The aim is to find the biaxial strain in the (001) plane at which the volume per atom of GaInSbP (Pmm2) reaches 26.272 Å³, within 0.050 Å³. Calculations with PET-OMAD-S in UPET 0.3.1 are used to answer this. The choice is limited to -2, -1, 0, +1 and +2 %, because runs were possible only at these settings.

At 0 %, the first calculation gives 26.774 Å³. Up to this point the value was too high. It is known that stretching a crystal usually gives it more volume, so the search moved to -1 % and obtained 26.530 Å³.

A straight line through the last two runs reaches the target at about -2.1 %. The nearest available setting is -2 %, which gives 26.273 Å³. The run at -2 % gives 26.273 Å³, which meets the target of 26.272 Å³. In total, three runs were needed.